Which biaxial strain in the (001) plane gives Ta3N5 (Imm2) a minimum direct gap of 1.285 eV, to within 0.010 eV? This is determined by calculations with PBEsol in SIESTA 5.4.2. Calculations are limited to -3, -1.5, 0, +1.5 and +3 %.

Run 1, at 0 %: 1.324 eV. This is above the target. One run does not show which way to go, so a second run is made at +1.5 %. It gives 1.284 eV.

That meets the target of 1.285 eV. Search complete. For exactly 1.285 eV, interpolation between the runs gives about +1.46 %.